# A maximum zone-centre phonon frequency without LO shift to order: choosing from crystals of space group R3m

Among 13 crystals of space group R3m, I looked for a maximum zone-centre phonon frequency without LO shift of 461.57 cm⁻¹ to within 30.00 cm⁻¹, calculating one candidate at a time with PBE+D3(BJ) in VASP.

For each candidate, the mean nearest-neighbour distance is known from earlier calculations. Here are the values.

| candidate | mean nearest-neighbour distance (Å) |
|---|---|
| AlBPN | 1.7646 |
| Bi2TeSeS | 2.8957 |
| CdPbTe2 | 2.8972 |
| PtSO | 2.2093 |
| Sb2TeSe2 | 2.9091 |
| LiAlNCl | 2.1307 |
| LuAgNF | 2.2899 |
| GaS | 2.3405 |
| GaInS2 | 2.4415 |
| GaSbTeSe2 | 2.7623 |
| MgSiN2 | 1.7824 |
| VSbC2 | 1.9989 |
| BiPTe2S | 2.8135 |

For crystals of space group R3m, earlier results show a clear tendency: a larger mean nearest-neighbour distance mostly comes with a lower maximum zone-centre phonon frequency without LO shift. I let this guide the choice.

1. The first candidate is Sb2TeSe2, and its maximum zone-centre phonon frequency without LO shift comes out as 190.78 cm⁻¹.
2. Since the value is too low, I chose GaInS2, with a mean nearest-neighbour distance of 2.4415 Å, which is smaller. The result is 323.23 cm⁻¹.
3. A straight line through the last two results puts the target at a mean nearest-neighbour distance of about 1.9531 Å. Of the remaining candidates, VSbC2 comes nearest (1.9989 Å), and it gives 710.25 cm⁻¹.
4. A linear estimate points to a mean nearest-neighbour distance of roughly 2.2833 Å. Among the remaining crystals, LuAgNF is closest at 2.2899 Å, and its result is 486.48 cm⁻¹.

With this, the search is over: this crystal is the one I was after.